The search asks which of 14 crystals of two elements has a band gap of 3.53 eV, within 0.30 eV. The band gap is calculated with r2SCAN in VASP, one candidate at a time. The crystal structures used here had already been relaxed with HSE06+D3 before these calculations were run. The known mean atomic masses of the candidates are given in the table that follows.

| candidate | mean atomic mass (u) |
|---|---|
| AsSe2 (C2) | 77.6 |
| SiS2 (P2_1/c) | 30.7 |
| CO2 (Cmce) | 14.7 |
| CO2 (rutile) | 14.7 |
| As2Se3 (C2/m) | 77.4 |
| SnS2 (R-3m) | 60.9 |
| CS2 (Pbcn) | 25.4 |
| Bi2Te3 (R-3m) | 160.2 |
| WS2 (P6_3/mmc) | 82.7 |
| CO2 (Pnma) | 14.7 |
| SO2 (Aea2) | 21.4 |
| InBr3 (C2/m) | 88.6 |
| Te2C (Pbcn) | 89.1 |
| HgO (Pnma) | 108.3 |

For crystals of two elements, earlier results show that the mean atomic mass and the band gap mostly move in opposite directions, with a higher mean atomic mass usually meaning a smaller band gap. This pattern guided which candidates were tried.

For Bi2Te3, the first crystal tried, the result is 0.65 eV. That result is too low, so the next candidate is a crystal with a lower mean atomic mass: HgO, whose mean atomic mass is 108.3 u. It gives 1.63 eV. Being below the target, this calls for a lower mean atomic mass. The next candidate is therefore As2Se3, whose mean atomic mass of 77.4 u leads to 0.73 eV. With As2Se3, the result moved the wrong way despite the rule of thumb, so other factors besides the mean atomic mass play a part. The search is continued. To bring the value up, the search turns to SiS2, which has a lower mean atomic mass of 30.7 u. Its result is 3.62 eV. That result matches the target of 3.53 eV, so this crystal is the one that was sought.